The search determines the biaxial strain in the (0001) plane at which the density of Ti6AlSiC4 (P-6m2) reaches 4.42 g/cm³ to within 0.01 g/cm³, using MACE-MPA-0 calculations in MACE. The computed data cover only the settings -2.25, -1.5, -0.75 and 0 %.

The search starts at 0 %, with 4.37 g/cm³. The value so far is too low. Since stretching a crystal usually lowers its density, the next run uses −0.75 %, which gives 4.42 g/cm³. This meets the target within the tolerance and concludes the search.